Screening films that contain sulfur by ionisation energy

The question is which of 10 films that contain sulfur comes within 0.060 eV of an ionisation energy of 5.387 eV. Calculations with PBEsol in VASP 6.6.1 check one candidate at a time.

Earlier calculations give the mean nearest-neighbour distance of each candidate:

| candidate | crystal structure | film | mean nearest-neighbour distance (Å) |
|---|---|---|---|
| Zn2SeS(010) | Pmc2_1 | 13.4 Å | 2.3389 |
| MgS(001) | – | 10 Å, Mg at the surface | 2.5467 |
| ScAgS2(11-20) | R3m | 5.5 Å | 2.4183 |
| Sb4AsPS4(010) | Cm | 5.9 Å | 2.3902 |
| Mg2ZnCdS4(11-20) | R-3m | 3.7 Å | 2.3407 |
| Sc2S3(010) | C2/m | 16.4 Å | 2.5027 |
| Ba2S3(110) | I4_1md | 8.3 Å | 2.6303 |
| CdHgSeS(11-20) | – | 8 Å, Se at the surface | 2.5283 |
| BaAg2S2(11-20) | P-3m1 | 8.6 Å | 2.6122 |
| Zn2Cd3Se2S3(11-20) | R3m | 4.1 Å | 2.3570 |

Among films that contain sulfur, earlier results show that a larger mean nearest-neighbour distance mostly goes with a lower ionisation energy. This guides the choice.

For Mg2ZnCdS4(11-20), the first candidate, the calculation gives 6.364 eV.

Since the value is too high, we choose Sc2S3(010), whose mean nearest-neighbour distance is larger at 2.5027 Å. Its result is 5.415 eV.

The result matches the target of 5.387 eV within the tolerance. This is the crystal the search looks for.